Tuning the band gap of CaCO3 (Pnma) by biaxial strain in the (001) plane

The question is which biaxial strain in the (001) plane brings the band gap of CaCO3 (Pnma) to 5.416 eV, within 0.007 eV. Each run uses r2SCAN in VASP. The search is limited to runs at -1.6, -0.8, 0, +0.8 and +1.6 %.

Run one: 0 %, with 5.449 eV. Too high so far. With a single run the direction is unknown, so -0.8 % is tried next: 5.413 eV.

The result lies within tolerance, and the search is complete after two runs. Between runs, interpolation places exactly 5.416 eV near -0.733 %.